## Looking among crystals that contain bismuth for a set mean nearest-neighbour distance

A mean nearest-neighbour distance of 2.114 Å, to within 0.050 Å, is wanted from among 13 crystals that contain bismuth. The mean nearest-neighbour distance is worked out in Quantum ESPRESSO 7.5 with PBE, one crystal at a time.

Each candidate's mean atomic mass is known beforehand. The values are as follows.

```
candidate,mean atomic mass (u)
CaFeCoBi2 (I-4m2),114.56
PtBi (NiAs type),202.03
Y2NbBiO7 (Imma),53.79
Ca2TaBiO6 (I4/m),56.61
LaBiS3 (P3m1),88.81
MgBi2 (P6/mmm),147.42
Cr2BiAsO6 (R3),48.39
InBiO3 (R32),74.36
NaLi2Bi3S6 (C2/m),71.35
Ba4BiP (Cmcm),131.55
Mn6GaBi (P-6m2),76.04
GaBi (R-3m),139.35
K4Bi3 (Cmcm),111.90
```

In earlier results for crystals that contain bismuth, the mean nearest-neighbour distance was mostly larger where the mean atomic mass was higher. This rule, limited to crystals that contain bismuth, informs the selection.

Starting with LaBiS3, the result is 2.841 Å. That is too high, so next comes a crystal with a lower mean atomic mass: Cr2BiAsO6, at 48.39 u. It gives 1.975 Å. Linear estimate from the last two results: a mean atomic mass of about 54.88 u. The closest remaining candidate is Y2NbBiO7, at 53.79 u. It gives 2.124 Å. That result meets the target of 2.114 Å, and the search stops after three runs.